### Biaxial strain in its plane as a means to set the maximum zone-centre phonon frequency without LO shift of Sb2Te3 (single layer)

At which biaxial strain in its plane does the maximum zone-centre phonon frequency without LO shift of Sb2Te3 (single layer) reach 182.04 cm⁻¹, within 1.00 cm⁻¹? We answer this with LDA calculations in CP2K 2026.2. Calculations are available only at -3, -1.5, 0, +1.5 and +3 %.

Starting at 0 % gives 179.44 cm⁻¹. The result lies below the target. To find the direction, we calculate at +3 % and obtain 167.51 cm⁻¹. The direction was wrong. On the opposite side, at -3 %, the result is 190.37 cm⁻¹. A straight line through the last two runs reaches the target at about -0.8 %. The nearest available setting, -1.5 %, gives 185.08 cm⁻¹. Between the adjacent settings -1.5 % and 0 %, the result crosses the target of 182.04 cm⁻¹ without either falling within tolerance. 0 % is closest, with 179.44 cm⁻¹. Linear interpolation gives about -0.7 %.